Which of 12 crystals that contain tantalum has a shear modulus of 87.6 GPa, within 5.0 GPa? We calculate the shear modulus with PET-OMAD-S in UPET 0.3.1, one candidate at a time. From earlier calculations we already know the formation energy of every candidate, as the following table shows.

| candidate | formation energy (eV/atom) |
|---|---|
| TaVAl6 (Cmmm) | -0.2848 |
| Hf2TaNbC4 (Imm2) | -0.8695 |
| Ta6AlPt (Pm-3) | -0.3086 |
| TaW2Mo2 (Fmm2) | -0.0325 |
| Zr2TaC3 (I4/mmm) | -0.8923 |
| Ti2TaBi (P4/mmm) | -0.1100 |
| HfTa2SiC4 (P3m1) | -0.0343 |
| TiTaC2 (R-3m) | -0.8816 |
| Cs2TaBiS6 (Fm-3m) | -0.6684 |
| TiTaAl8 (P2/m) | -0.0877 |
| Ta4NbVN6 (P-6) | -1.2652 |
| TiTa2W3 (P2/m) | -0.0324 |

We can use a trend from earlier results for crystals that contain tantalum: those with a higher formation energy mostly show a lower shear modulus. First, Zr2TaC3 is calculated, with a result of 159.3 GPa. Because the last result is too high, the next choice is Ta6AlPt, a crystal with a higher formation energy (-0.3086 eV/atom). It gives 86.8 GPa. This meets the target: Ta6AlPt has 86.8 GPa, found in two runs.